# Finding the share of C replaced by B that gives TiTa2NbC4 (Cmmm) a prescribed lattice parameter b

For TiTa2NbC4 (Cmmm), the lattice parameter b depends on the share of C replaced by B. The aim is to find the setting that gives 8.8927 Å within a tolerance of 0.0020 Å, and MACE-MPA-0 calculations in MACE 0.3.16 are used for this. It is assumed that runs are possible at 0, 6.25, 12.5 and 25 % and at no other settings.

The search is begun at 12.5 %, where 8.9017 Å is found. This is too high, and from a single run the direction of the next step cannot be known. A second run is therefore made at 25 %, giving 8.9279 Å.

A straight line through the last two runs reaches the target at about 8.2 %. The nearest available setting is 6.25 %, which gives 8.8924 Å. The required value, 8.8927 Å, is reproduced within the tolerance, and the search is concluded.